Among 9 crystals that contain cadmium, we looked for one with a band gap of 0.9 eV, allowing 0.1 eV, and evaluated the candidates one by one with HSE06 in VASP 6.6.1. Each structure was first relaxed with PBEsol, and these calculations started from the result. We already had the mean atomic mass of each candidate, listed here.

```
candidate,mean atomic mass (u)
In4CdSb4Se (Cm),113.8
ZnCd3Te4 (Cm),114.1
Cd5SeS4 (I-4m2),76.9
Zn2Cd2Ge3SnO12 (R3),44.2
Be3CdTe3Se (Pmm2),75.2
Mg5Cd3S8 (P-42m),44.7
Zn4CdS5 (I-4m2),53.4
CaCd2Sb2 (P-3m1),101.7
Cd4Hg4SeS7 (Pm),97.2
```

Earlier results for crystals that contain cadmium show that those with a higher mean atomic mass mostly have a smaller band gap, which guides the choice among these candidates.

1. A first calculation for Zn2Cd2Ge3SnO12 yields a band gap of 3.4 eV.
2. The result exceeds the target, so the next choice was CaCd2Sb2, with its higher mean atomic mass of 101.7 u. It gives 0.9 eV.

The result falls within the tolerance, so this is the crystal the search was looking for.